To find where the band gap of Cu2HgGeS4 (I-42m) comes to 0.367 eV, within 0.004 eV, we vary the strain along [100] under uniaxial stress and calculate each setting with r2SCAN+D3(BJ)+SOC in the unnamed plane-wave code. Only the settings -2, -1, 0, +1 and +2 % are available for calculation.

We start at 0 % and obtain 0.358 eV.

We are below the target but cannot yet tell which way to move, so the next run uses +2 % and returns 0.305 eV.

The result moved away from the target, so we go the other way, to -1 %, which returns 0.377 eV.

The search ends without a match. Settings -1 % and 0 % sit next to each other and their results enclose the target of 0.367 eV, but each falls outside the tolerance. The best available is 0 %, giving 0.358 eV. Interpolating linearly between the two puts the target at roughly -0.5 %.